I want to know at what biaxial strain in the (0001) plane the mean nearest-neighbour distance of CsTmS2 (R-3m) comes to 2.919 Å, within 0.002 Å, and I determine this from PBEsol calculations run in VASP 6.6.1. I can run the calculation at -1, 0, +1 and +2 % and at no other setting.

My first setting was +1 %, which gives 2.908 Å. It is known that stretching a crystal usually moves its atoms apart. The value I have is too low, so I stepped to +2 % on the appropriate side and obtained 2.919 Å. This value is acceptable, and I stopped the search.